**Target maximum zone-centre phonon frequency without LO shift in crystals of four elements: a candidate search**

The search is for a crystal among 11 crystals of four elements whose maximum zone-centre phonon frequency without LO shift is 333.26 cm⁻¹ within 20.00 cm⁻¹. Calculations with MACE-MPA-0+D3(BJ) in MACE are done for one candidate at a time. Values of bulk modulus known from earlier calculations are listed below for each candidate:

\begin{tabular}{lrr}
\hline
candidate & structure & bulk modulus (GPa) \\
\hline
YAlCO & P6\_3mc & 156.26 \\
YSc3InN5 & R3m & 187.08 \\
Al2GaInSe6 & R3 & 73.23 \\
ZnCdHgTe3 & Cm & 44.17 \\
MgZnCdO3 & Cm & 110.40 \\
PtSnSe2S2 & P2/m & 54.13 \\
LuAl2GaO6 & R3 & 200.29 \\
BeCdSeS & P3m1 & 66.43 \\
In6SbAs2P3 & P3m1 & 60.48 \\
SrZrAl2O6 & P4/mmm & 194.55 \\
BaSr2Hf3O9 & P4/mmm & 167.79 \\
\hline
\end{tabular}

The choice was guided by a trend seen in earlier results for crystals of four elements: a higher bulk modulus mostly comes with a higher maximum zone-centre phonon frequency without LO shift.

For YSc3InN5, taken as the first candidate, 604.76 cm⁻¹ is obtained.

To bring the result down, MgZnCdO3 was tried, having a lower bulk modulus of 110.40 GPa. It gives 522.48 cm⁻¹.

As the result is above the target, In6SbAs2P3 was chosen next for its lower bulk modulus (60.48 GPa). This gives 319.83 cm⁻¹.

This is therefore the crystal that was being looked for, with the target of 333.26 cm⁻¹ met within tolerance.